**The formation energy of crystals that contain titanium: a search for a given value**

Calculations with PBEsol in GPAW are performed on one candidate at a time to find which of 11 crystals that contain titanium has a formation energy of −0.4833 eV/atom, within 0.1000 eV/atom. As a starting point, the mean nearest-neighbour distance of each candidate, as determined in earlier calculations, is shown below.

```
candidate            mean nearest-neighbour distance (Å)
BaSr2Ti3O9 (P4/mmm)                                2.116
ZrHfTi2O8 (Pmmm)                                   1.986
TiSn3Te2Se2S4 (Cm)                                 2.567
HfTiSi2 (Cmmm)                                     2.632
ZrTiPb2O6 (R3m)                                    2.050
TiMnSi2Pb2 (C2/m)                                  2.673
TiRu2MoSi2 (Pmc2_1)                                2.458
TiTaAlMo (F-43m)                                   2.750
TiTaAlRu (Pmmm)                                    2.685
ZrTiGe2O6 (Fm-3m)                                  2.108
HfTi3O8 (P3m1)                                     1.815
```

In earlier results for crystals that contain titanium, crystals with a larger mean nearest-neighbour distance were mostly found to have a higher formation energy, and this was taken into account in choosing the next candidate.

The search is begun with ZrHfTi2O8, giving −3.2565 eV/atom. The result lies below the target. Accordingly, TiTaAlRu, whose mean nearest-neighbour distance of 2.685 Å is larger, is calculated next and gives −0.3510 eV/atom. A straight line through the last two results places the target at a mean nearest-neighbour distance of about 2.653 Å. Of the remaining candidates, TiMnSi2Pb2 comes nearest (2.673 Å) and gives 0.1903 eV/atom. For TiMnSi2Pb2, the result departs from the target rather than approaching it, which shows that the mean nearest-neighbour distance does not fully determine the outcome. The search proceeds. To lower the result, a crystal with a smaller mean nearest-neighbour distance is selected: TiRu2MoSi2 (2.458 Å). Its calculation yields −0.6310 eV/atom. Linear estimation based on the previous two results points to a mean nearest-neighbour distance of about 2.497 Å. Accordingly, TiSn3Te2Se2S4, with 2.567 Å, is calculated next, giving −0.5043 eV/atom. This crystal meets the target within the tolerance and is thus the one being looked for.